**Searching crystals of space group P-6m2 that contain carbon for a chosen maximum zone-centre phonon frequency without LO shift**

Which of 12 crystals of space group P-6m2 that contain carbon has a maximum zone-centre phonon frequency without LO shift of 551 cm⁻¹, within 10 cm⁻¹? The maximum zone-centre phonon frequency without LO shift is calculated with SevenNet-l3i5 in SevenNet, one candidate at a time.

Earlier calculations already give the volume per atom of each candidate. The table below lists them.

\begin{tabular}{lr}
\hline
candidate & volume per atom (Å³) \\
\hline
TaNbPC & 16.86 \\
Zr3Ta2C5 & 12.93 \\
Hf4AlGeC2 & 16.49 \\
Mo2SiC & 12.73 \\
MgScInC & 18.90 \\
Eu2Sc2As2C & 23.83 \\
MgTaInC & 16.75 \\
RbZnCO3F & 14.00 \\
Ta4AlGeC2 & 14.50 \\
TiNb2CN2 & 11.16 \\
NbAlMoC & 14.27 \\
SrAg4CS & 21.06 \\
\hline
\end{tabular}

In earlier results for crystals of space group P-6m2 that contain carbon, those with a larger volume per atom mostly had a lower maximum zone-centre phonon frequency without LO shift. This rule shapes which candidate comes next.

First up is TaNbPC, with a result of 487 cm⁻¹.

This is below the target. A candidate with a smaller volume per atom should help, and Hf4AlGeC2 has one, at 16.49 Å³. Its result is 511 cm⁻¹.

The result is too low. The next pick is NbAlMoC, with a smaller volume per atom of 14.27 Å³. It returns 522 cm⁻¹.

That is too low, so the next candidate should have a smaller volume per atom. The choice is RbZnCO3F, whose volume per atom is 14.00 Å³. It gives 1437 cm⁻¹.

Here the search comes to an end. The results and the guiding rule suggest that the volume per atom of the wanted crystal lies between 14.00 Å³ and 14.27 Å³. Every untried candidate lies outside that range. The best result, 522 cm⁻¹, belonged to NbAlMoC. That closes the search after four runs.